Target lattice parameter a for ZnAlAsSe (R3m) through adjustment of the share of As replaced by Sb

The target is a lattice parameter a of 4.0969 Å for ZnAlAsSe (R3m), with a tolerance of 0.0100 Å. We vary the share of As replaced by Sb and calculate each setting with vdW-DF3-opt2 in Quantum ESPRESSO. We can run the calculation at 0, 33.3, 66.7 and 100 %, and at no other setting.

We start at 100 % and obtain 4.2265 Å. Because the first run already sat at the end of the range and came out too high, every remaining setting lies on one side of it. We therefore continued with 66.7 % and obtained 4.1584 Å.

Following a straight line through the last two runs leads to roughly 37 %. The closest available setting, 33.3 %, yields 4.0907 Å. This meets the target of 4.0969 Å within the tolerance, so no further runs are needed.

Below, the same runs are set out in a single table, in the order in which they were carried out.

```
share replaced (%),a (Å)
100,4.2265
66.7,4.1584
33.3,4.0907
```